# A target density among crystals that contain tantalum

One candidate at a time, the density of 11 crystals that contain tantalum is calculated with PET-MAD-S 1.6 in UPET 0.3.1 until one comes to 9.74 g/cm³ within 0.30 g/cm³.

The mean atomic mass of each candidate is already known and is listed below.

| candidate | structure | mean atomic mass (u) |
|---|---|---|
| TaSi3C4 | P3m1 | 39 |
| TaNbC2 | Cm | 74 |
| TaIrSi | Pnma | 134 |
| Ta2NbV2C5 | Cm | 62 |
| TiTaRe2 | P2/m | 150 |
| TaAlO4 | I-4m2 | 45 |
| TaMo3 | Cmmm | 117 |
| Ba2Ta2O7 | Imma | 68 |
| ZrTaNb4N6 | Cm | 61 |
| Ta5MoN6 | P-6m2 | 90 |
| TaV2N3 | P-6m2 | 54 |

Earlier results for crystals that contain tantalum show that those with a higher mean atomic mass mostly have a higher density, which guides the choice. The first candidate is TiTaRe2, with a density of 15.92 g/cm³. Above target. Next is TaNbC2, whose mean atomic mass is lower, at 74 u. It returns 11.03 g/cm³. By a linear estimate, the target corresponds to a mean atomic mass of about 54 u. Of the remaining candidates, TaV2N3 is closest at 54 u. Its result is 9.61 g/cm³. The result is close enough to the target, and the search among crystals stops here.